## Searching crystals of space group R3m for a target density

Among 16 crystals of space group R3m, which one has a density of 4.38 g/cm³, within 0.20 g/cm³? We calculate the density one candidate at a time with LDA in VASP.

To guide the choice, this is the mean atomic mass of every candidate, already known:

```
candidate	mean atomic mass (u)
In5AsN4	71
AlIn3Sb3As	101
MgGa5P4	50
TaVSiC	68
Si7Ge7SnC	52
Mg3BeHg3Se7	88
In2B2As3P	63
GaInAsP	73
Al5AsP4	33
ScInCdO4	48
TiSi4C5	22
Al2SbAs	63
TiTaCN	64
SiGe3	61
HfTiC2	63
Zn2Cd2TeSe3	90
```

Among earlier results for crystals of space group R3m, those with a higher mean atomic mass mostly have a higher density, so that is what guides the choice here.

Beginning with In2B2As3P, we get a density of 5.48 g/cm³. We're above the target, so we pick Si7Ge7SnC, whose mean atomic mass of 52 u is lower. That gives 4.33 g/cm³. So this is the crystal we were looking for.